## A crystal with a chosen refractive index at 589 nm with excitons among crystals that contain aluminium

Among 14 crystals that contain aluminium, which one has a refractive index at 589 nm with excitons of 2.794 to within 0.030? I find out by calculating candidates one by one with HSE06+BSE, in VASP 6.6.1. Before these calculations I relaxed the crystal structures with a different method, r2SCAN. The mean atomic mass of each candidate is already known and is listed below.

```
candidate,structure,mean atomic mass (u)
Al2O3,C2/m,20.39
GaAl3N4,P-43m,25.84
NbAlO4,P2/c,30.65
LiAlS2,I-42d,24.51
LiAlSe2,I-42d,47.97
VAlO4,Cmcm,23.65
AlAgO2,P6_3/mmc,41.71
KAlO2,P4_12_12,24.52
AlBN2,Pmc2_1,16.45
LiAlTe2,I-42d,72.28
LiAlO2,I-42d,16.48
KAlC2O6,R-3,18.61
Lu2ScAlO6,C2/m,51.79
LiAlO2,I4_1/amd,16.48
```

I choose candidates with the help of earlier results for crystals that contain aluminium: in these, the mean atomic mass and the refractive index at 589 nm with excitons mostly rise together, so a higher mean atomic mass points to a higher refractive index at 589 nm with excitons.

The first candidate is GaAl3N4, and its refractive index at 589 nm with excitons comes out as 2.255. Since the result lies below the target, I choose a candidate with a higher mean atomic mass. It is LiAlSe2 (47.97 u), and the result is 2.424. Too low. I therefore pick LiAlTe2, whose mean atomic mass is higher at 72.28 u, and obtain 2.783. With this result the crystal matches the target, and I stop.